We ask what biaxial strain in the (10-10) plane brings the in-plane stress of WMoB4 (R-3m) to -6.194 GPa, allowing a deviation of 1.000 GPa. The answer is sought through calculations with PBEsol in Quantum ESPRESSO. The calculations, however, can be carried out only at the settings -1.5, -0.75, +0.75 and +1.5 %, and the answer must therefore be sought among these values.

The first run, at +1.5 %, gives 10.769 GPa. It is known that more stretching needs more tensile stress. With the current value too high, this fixes the side on which the search must continue, and the run with -0.75 % returned -5.898 GPa. The run at -0.75 % gives -5.898 GPa, which lies within the tolerance, so -0.75 % is the answer.